# A search among crystals of the CdI2 type for a given Fermi velocity

Among 8 crystals of the CdI2 type, a crystal is sought whose Fermi velocity is 5.4 ×10⁵ m/s, to within 0.1 ×10⁵ m/s. For this purpose the Fermi velocity is calculated candidate by candidate with LDA+SOC using FLEUR. Prior to these calculations, the structures had been relaxed with PBE+D3(BJ). Values of the mean atomic mass, known beforehand for every candidate, are collected in the following table.

| candidate | mean atomic mass (u) |
|---|---|
| NbS2 | 52.34 |
| TaSe2 | 112.96 |
| PtSe2 | 117.67 |
| PtTe2 | 150.09 |
| TaS2 | 81.69 |
| TiSe2 | 68.60 |
| VS2 | 38.35 |
| HfTe2 | 144.56 |

The choice is guided by a trend seen in earlier results for crystals of the CdI2 type: among them, a higher mean atomic mass mostly goes with a higher Fermi velocity.

The calculation is first performed for NbS2, yielding a Fermi velocity of 4.9 ×10⁵ m/s. A crystal with a higher mean atomic mass is needed because the last value is too low. The choice falls on TaS2 (mean atomic mass 81.69 u), which gives 5.5 ×10⁵ m/s. This crystal meets the target of 5.4 ×10⁵ m/s within the tolerance and is thus the one that was sought. The search required two runs.